## Dependence of the mean nearest-neighbour distance of W2Si3C5 (I-4m2) on biaxial strain in the (001) plane

Calculations with PBEsol in VASP 6.6.1 are used to find the biaxial strain in the (001) plane at which the mean nearest-neighbour distance of W2Si3C5 (I-4m2) is 1.9048 Å, within 0.0010 Å. Runs can be performed at -3, -2, -1 and 0 % and at no other settings.

At -1 %, the first calculation yields 1.9169 Å. The current value is too high. It is known that stretching a crystal usually moves its atoms apart. The search therefore moves to -2 %, which yields 1.9105 Å.

The straight line through the two most recent results meets the target at roughly -2.9 %. At -3 %, the nearest setting that can be used, the calculation gives 1.9044 Å. The target, 1.9048 Å, is thus reached within the tolerance after three runs.